The task is to find, among 10 crystals of space group Cm, a crystal with a Debye temperature of 168 K, to within 20 K. Each candidate is calculated separately with PET-MAD-S 1.6 in UPET 0.3.1.

The mean nearest-neighbour distance of each candidate has been calculated before. These results are collected below.

| candidate | mean nearest-neighbour distance (Å) |
|---|---|
| GaIn3Sb2As2 | 2.601 |
| In5Ag4Sn3 | 2.929 |
| Ga7AsP6 | 2.364 |
| BaMgBr2F2 | 2.324 |
| Ga2In4Sb3As3 | 2.614 |
| Y3Sc3AlN7 | 2.204 |
| HfNb2MoN4 | 2.184 |
| Sn4Se5S3 | 2.644 |
| HfTaW2N4 | 2.182 |
| Al6GaAs6N | 2.296 |

For crystals of space group Cm, earlier results suggest a pattern. Where the mean nearest-neighbour distance is larger, the Debye temperature is mostly lower. We let this guide the search.

Our first calculation is for Ga2In4Sb3As3. The Debye temperature is 231 K. The value is above the target. We therefore choose Sn4Se5S3, which has a larger mean nearest-neighbour distance of 2.644 Å, and obtain 243 K. For Sn4Se5S3 the value went the wrong way, although the rule of thumb said otherwise. The mean nearest-neighbour distance alone does not decide the outcome, and we continue. We are above the target, so the next crystal should have a larger mean nearest-neighbour distance. In5Ag4Sn3 fits, with 2.929 Å, and gives 163 K. That value is near enough to the target, and we stop here with this crystal.